# Picking one crystal from crystals of space group I-42m by its formation energy

Using SevenNet-l3i5 in SevenNet, candidates from 11 crystals of space group I-42m are calculated in turn to find a formation energy of −0.720 eV/atom, within 0.100 eV/atom. From earlier calculations, volume per atom for each candidate is as follows.

| candidate | volume per atom (Å³) |
|---|---|
| LaScAl2O6 | 10.392 |
| HfSn3S8 | 22.240 |
| NaLaSn2O6 | 13.328 |
| HfSn3Se8 | 26.199 |
| SrCaPb2S6 | 28.006 |
| HfSn3O8 | 11.810 |
| Hf3TiO8 | 11.053 |
| LiScZr2O6 | 12.889 |
| InAg2AsO4 | 17.050 |
| Th4AsP3Te4 | 26.694 |
| YAl2BiO6 | 10.652 |

The choice follows earlier results for crystals of space group I-42m: those with a larger volume per atom mostly have a higher formation energy as well. The first candidate is HfSn3O8. Its formation energy comes out as −1.991 eV/atom. To raise the result, the next crystal has a larger volume per atom: HfSn3S8, at 22.240 Å³. Its calculation gives −0.472 eV/atom. That is too high, so the next candidate should have a smaller volume per atom: NaLaSn2O6, with 13.328 Å³, which gives −2.086 eV/atom. That is below the target, so the next candidate should have a larger volume per atom: InAg2AsO4, whose volume per atom is 17.050 Å³. It gives −0.721 eV/atom. The calculation for InAg2AsO4 gives −0.721 eV/atom, which meets the target. Total: four runs.